# Search for the pressure that gives KCaZrTaO6 (F-43m) the wanted band gap

At which pressure does the band gap of KCaZrTaO6 (F-43m) reach 3.24 eV, within 0.01 eV? This was determined with r2SCAN calculations in VASP. Only the settings 0, 2, 4, 6 and 8 GPa were accessible in the calculations.

The search begins at 8 GPa, where the result is 3.34 eV. Here the opening run sat at a limit of the range and came out too high. The search therefore turns to the remaining side, where 4 GPa gives 3.29 eV. Joining the last two runs by a straight line gives an estimate of about 0.0 GPa, and the closest setting that can be used, 0 GPa, gives 3.24 eV. That is close enough to 3.24 eV, and the search concludes after three runs.